Target: a volume per atom of 21.713 Å³ for ZrHf3 (Pmm2), within 0.020 Å³. The pressure is varied. Runs use PBEsol in the unnamed code. Runs are available only at 0, 0.5, 1 and 2 GPa.

Run 1 at 0 GPa gives 21.823 Å³. The value is too high, and pressure lowers the volume per atom. So 0.5 GPa comes next. It gives 21.725 Å³. This meets the target of 21.713 Å³. No further runs.